### Finding the share of Te replaced by Se that gives ZnCu2GeTe4 (I-4) a chosen volume per atom

Which share of Te replaced by Se brings the volume per atom of ZnCu2GeTe4 (I-4) to 25.2 Å³, give or take 0.3 Å³? Runs with PBEsol in the unnamed plane-wave code settle it. The available runs cover 0, 25, 50, 75 and 100 % and nothing in between.

The first run, at 0 %, gives 26.6 Å³. An extreme setting was tried first, and the result was too high. The settings on the far side of it do not exist, so the search turns to 50 %. This run gives 23.9 Å³. A straight line through the last two runs reaches the target at about 26 %. The nearest available setting is 25 %, which gives 25.2 Å³. This result falls inside the tolerance, and the search stops here.